Which of 16 films with (100) faces that contain germanium has a work function of 4.59 eV, within 0.03 eV? We calculate the work function for one candidate at a time, with PBE in the unnamed code.

For each candidate, earlier calculations provide the mean nearest-neighbour distance. We list these values below.

| candidate | crystal structure | film | mean nearest-neighbour distance (Å) |
|---|---|---|---|
| Si3GeC2(100) | I-4m2 | 8.2 Å | 1.96 |
| Ni5Pd5Pt2Si5Ge3(100) | – | 8 Å, Pt at the surface | 2.34 |
| WMo3Si2Ge2(100) | – | 10 Å, W at the surface | 2.52 |
| NiRuGe2(100) | P2_1 | 9.5 Å | 2.43 |
| Si2GeC(100) | Pmn2_1 | 5.0 Å | 2.00 |
| LaIrGe3(100) | I4mm | 6.7 Å | 2.60 |
| ZrTiSi3Ge(100) | C2 | 6.6 Å | 2.56 |
| NiPdGe2(100) | Pmn2_1 | 14.3 Å | 2.41 |
| Ta2Pt6Si3Ge(100) | – | 8 Å, Ta at the surface | 2.49 |
| Ti2NiIrGe2(100) | Pmn2_1 | 7.7 Å | 2.44 |
| Ru4Si2GeSn(100) | – | 10 Å, Sn at the surface | 2.46 |
| Mn3Fe3Ge8Sn4(100) | – | 9 Å, Sn at the surface | 2.53 |
| NiPdSiGe(100) | – | 8 Å, Ge at the surface | 2.35 |
| NiGe(100) | Pnma | 5.4 Å | 2.36 |
| CoNiSiGe(100) | P2_1 | 13.7 Å | 2.31 |
| NbMnGe4(100) | – | 8 Å, Ge at the surface | 2.64 |

We draw on earlier results for films with (100) faces that contain germanium. In these, a larger mean nearest-neighbour distance mostly means a smaller work function. That steers the choice.

We start with NbMnGe4(100). The result is 4.45 eV. The value falls short. We choose Mn3Fe3Ge8Sn4(100), whose mean nearest-neighbour distance of 2.53 Å is smaller. The calculation yields 4.22 eV. The result for Mn3Fe3Ge8Sn4(100) moves away from the target. This goes against the rule of thumb. So the mean nearest-neighbour distance is not all that counts. The search goes on. We need a higher value, so we move to a smaller mean nearest-neighbour distance. Ni5Pd5Pt2Si5Ge3(100) has 2.34 Å and gives 4.83 eV. A straight line through the last two results puts the target at a mean nearest-neighbour distance of about 2.41 Å. NiPdGe2(100) comes nearest among those left, with 2.41 Å. It gives 4.53 eV. The result lies below the target. The next candidate needs a smaller mean nearest-neighbour distance. We take NiGe(100) (2.36 Å) and get 4.45 eV. Against expectation, NiGe(100) takes us further from the target. Other factors besides the mean nearest-neighbour distance matter. We keep searching. We need a higher value, so we move to a smaller mean nearest-neighbour distance. NiPdSiGe(100) has 2.35 Å and gives 4.58 eV. That matches the target of 4.59 eV, and we stop here after six runs.